There are 12 films that contain magnesium to choose from. We look for one with a surface energy of 1.06 J/m², within 0.04 J/m², calculating one candidate at a time with r2SCAN in VASP.

The mean nearest-neighbour distance of each candidate has been calculated before. The table that follows reports these results.

```json
[
  {"candidate": "MgZn2(001)", "crystal structure": "C2/c", "film": "9.6 Å", "mean nearest-neighbour distance (Å)": 2.732},
  {"candidate": "MgPbS2(010)", "crystal structure": "Pmmn", "film": "11.4 Å", "mean nearest-neighbour distance (Å)": 2.613},
  {"candidate": "Mg2Ge(111)", "crystal structure": "antifluorite", "film": "7.4 Å", "mean nearest-neighbour distance (Å)": 2.714},
  {"candidate": "MgZn3Cd2S6(10-10)", "crystal structure": "P31m", "film": "17.6 Å", "mean nearest-neighbour distance (Å)": 2.357},
  {"candidate": "MgInBr3(001)", "crystal structure": "Pnma", "film": "22.7 Å", "mean nearest-neighbour distance (Å)": 2.739},
  {"candidate": "Mg2PtSn(0001)", "crystal structure": "P6_3/mmc", "film": "12.6 Å", "mean nearest-neighbour distance (Å)": 2.713},
  {"candidate": "MgF2(001)", "crystal structure": "Pa-3", "film": "7.4 Å", "mean nearest-neighbour distance (Å)": 1.933},
  {"candidate": "MgCd2S3(010)", "crystal structure": "Imm2", "film": "18.4 Å", "mean nearest-neighbour distance (Å)": 2.466},
  {"candidate": "MgZn2O3(010)", "crystal structure": "Imm2", "film": "14.5 Å", "mean nearest-neighbour distance (Å)": 1.938},
  {"candidate": "MgReN2(11-20)", "crystal structure": "P6_3/mmc", "film": "4.3 Å", "mean nearest-neighbour distance (Å)": 1.893},
  {"candidate": "Sr4MgZnN4(100)", "crystal structure": "Cmmm", "film": "10.8 Å", "mean nearest-neighbour distance (Å)": 2.165},
  {"candidate": "MgSiO3(0001)", "crystal structure": "R-3", "film": "18.3 Å", "mean nearest-neighbour distance (Å)": 1.807}
]
```

Among films that contain magnesium, a larger mean nearest-neighbour distance has in earlier results mostly gone together with a lower surface energy. The search draws on this tendency. We begin with MgCd2S3(010), which gives 0.49 J/m². The next candidate, MgZn2O3(010), has a smaller mean nearest-neighbour distance of 1.938 Å, since the last result was too low. It gives 1.18 J/m². Too high a result points to a crystal with a larger mean nearest-neighbour distance. The choice is Sr4MgZnN4(100), with 2.165 Å. It yields 0.54 J/m². The search ends without a match. On the results so far and the rule that guided the search, the wanted crystal should have a mean nearest-neighbour distance between 1.938 Å and 2.165 Å. None of the untried candidates lies in that range. The closest result was that of MgZn2O3(010), at 1.18 J/m².